At which biaxial strain in the (010) plane does the volume per atom of ZrTi2NbSi6Ge2 (C222) reach 14.87 Å³, within 0.04 Å³? We answer this with r2SCAN calculations in the unnamed plane-wave code. The available settings are -1.6, -0.8, 0, +0.8 and +1.6 %, and no others can be used for a run.

Our first calculation is at 0 %. It gives 15.23 Å³. The current value is too high, and since stretching a crystal usually gives it more volume, we choose -0.8 % for the next run. It yields 15.04 Å³. A linear estimate from the last two runs puts the target near -1.52 %. We run at -1.6 %, the closest available setting, and get 14.85 Å³. This is close enough to 14.87 Å³, so the search is complete after three runs.

Here are the runs from this section once more, in the order in which they were done.

| strain (%) | volume per atom (Å³) |
|---|---|
| 0 | 15.23 |
| -0.8 | 15.04 |
| -1.6 | 14.85 |